The effective electron mass of crystals of three elements and the search for a target value

I wanted to find out which of 8 crystals of three elements had an effective electron mass of 0.089 mₑ, within 0.010 mₑ. The candidates were calculated one at a time with GLLB-SC in GPAW 26.7.0. For the geometry, structures that had previously been relaxed with r2SCAN were used.

The table below lists the band gap of each candidate, taken from earlier calculations.

```
candidate,band gap (eV)
BiSI (Pnma),3.3
Si3Ge3N8 (P31c),5.6
AlGaS3 (Cc),4.1
ZnCd5S6 (Cm),2.4
ZnCd3Te4 (Cm),1.4
YAlO3 (Imma),7.8
Mg4CBr4 (I4/mmm),2.7
Zn2CdTe3 (C222_1),1.7
```

Earlier results showed a trend for crystals of three elements: those with a larger band gap mostly had a larger effective electron mass. This guided which candidate was tried.

1. The first calculation was for BiSI, and the result was 0.411 mₑ.
2. Since the result was above the target, I moved to a smaller band gap and took Zn2CdTe3 (1.7 eV). This gave 0.091 mₑ.

The result was within the tolerance, so this crystal was the one looked for.